## Searching crystals that contain antimony for a target mean nearest-neighbour distance

The question is which of 15 crystals that contain antimony has a mean nearest-neighbour distance of 2.1226 Å, within 0.0300 Å. We calculate the mean nearest-neighbour distance one candidate at a time with MACE-MPA-0+D3(BJ) in MACE. The table gives the mean atomic mass of each candidate, which is known in advance.

| candidate | mean atomic mass (u) |
|---|---|
| Al4SbP3 (P-43m) | 40.33 |
| Li2NbSbO6 (R-3) | 32.45 |
| La2Pt2BiSb (P-4m2) | 166.45 |
| BaCaSb4O12 (P-31m) | 47.58 |
| Al3In3SbAs2P3 (Cm) | 65.83 |
| GaInSb2 (P3m1) | 107.02 |
| Al7Sb3As4 (R3m) | 60.99 |
| Ba2GdSbO6 (Fm-3m) | 64.97 |
| InSb (zinc blende) | 118.29 |
| Ga3SbAsP (Cm) | 72.80 |
| Al6SbAs3P2 (Cm) | 47.53 |
| Ca3SbN (Pm-3m) | 51.20 |
| Bi2Sb6Te6SeS5 (Pm) | 107.67 |
| Sb2Se2S (Pnma) | 86.70 |
| Sn4BiSb3O14 (R-3m) | 57.87 |

Among crystals that contain antimony, those with a higher mean atomic mass mostly have a larger mean nearest-neighbour distance as well, judging by earlier results. That shapes which candidate we try.

1. Starting with GaInSb2, we get a mean nearest-neighbour distance of 2.6995 Å.
2. The result is above target, so a lower mean atomic mass is called for. Li2NbSbO6 has 32.45 u and comes out at 1.9720 Å.
3. Linear estimate from the last two results: a mean atomic mass of about 47.89 u. Among the candidates left, BaCaSb4O12 is closest (47.58 u) and gives 2.0730 Å.
4. The straight line through the two most recent results hits the target at about 55.01 u in mean atomic mass. Nearest remaining is Sn4BiSb3O14, at 57.87 u, giving 2.1286 Å.

That matches the target of 2.1226 Å, and the search ends with this crystal.